**A search among films that contain germanium for a prescribed work function**

This search examines 10 films that contain germanium for a work function of 4.046 eV, with a tolerance of 0.050 eV. Each candidate is calculated individually with PBE, using VASP.

For each candidate, the mean nearest-neighbour distance is available from earlier calculations. The values are as follows.

| candidate | crystal structure | film | mean nearest-neighbour distance (Å) |
|---|---|---|---|
| NiPtGe2(010) | P2_1/m | 3.6 Å | 2.45 |
| CuPt2Ge3(100) | – | 12 Å, Cu at the surface | 2.44 |
| Ni4Si3Ge(001) | – | 11 Å, Ge at the surface | 2.29 |
| WSiGe(001) | Cmcm | 7.0 Å | 2.54 |
| ZrSiGe(010) | Fdd2 | 11.4 Å | 2.64 |
| CoGe(100) | C2/m | 11.6 Å | 2.37 |
| YPdGe(110) | half-Heusler | 6.8 Å | 2.66 |
| Pd2Ir2SiGe(11-20) | P3m1 | 8.2 Å | 2.45 |
| TiCuGe(100) | Cmcm | 5.6 Å | 2.52 |
| Ni2Ge(100) | Pnma | 5.2 Å | 2.38 |

For films that contain germanium, earlier results indicate that the work function is mostly smaller where the mean nearest-neighbour distance is larger. This trend is used to choose the next candidate.

CuPt2Ge3(100) is calculated first. Its work function is 4.231 eV.

This is too high, so a crystal with a larger mean nearest-neighbour distance is taken next. The choice is TiCuGe(100), with a mean nearest-neighbour distance of 2.52 Å, and it gives 4.073 eV.

The search among the crystals is therefore complete, with this crystal meeting the target of 4.046 eV.